Finding a crystal with a set maximum atomic spin moment among crystals of space group Cmmm that contain platinum

Among 10 crystals of space group Cmmm that contain platinum, one with a maximum atomic spin moment of 0.796 μB is sought. The tolerance is 0.090 μB. Candidates are calculated one after another with PBE in FLEUR. The structures used here come from an earlier relaxation with PBEsol. The density of states near the Fermi level of each candidate is known from earlier calculations. The table lists these values.

| candidate | DOS within 0.2 eV of the Fermi level (states/eV per atom) |
|---|---|
| Fe2Ni5Pt | 0.8 |
| Fe7Pt | 0.7 |
| Fe2CoPt | 0.9 |
| Co2Ni5Pt | 1.4 |
| Fe2NiPt | 0.6 |
| Ni3Pt | 1.5 |
| Co2NiPt3 | 1.1 |
| Ni5Pd2Pt | 1.5 |
| Fe4Co5Pt | 0.9 |
| Mn2Ni5Pt | 1.0 |

The choice of candidates is guided by earlier results. For crystals of space group Cmmm that contain platinum, those with a higher density of states near the Fermi level mostly have a smaller maximum atomic spin moment.

The first run is for Co2NiPt3. It gives 1.892 μB. Too high a value calls for a higher density of states near the Fermi level. The next candidate is Ni3Pt, at 1.5 states/eV per atom. The result is 0.789 μB. This value is close enough to the target. No further crystal is checked.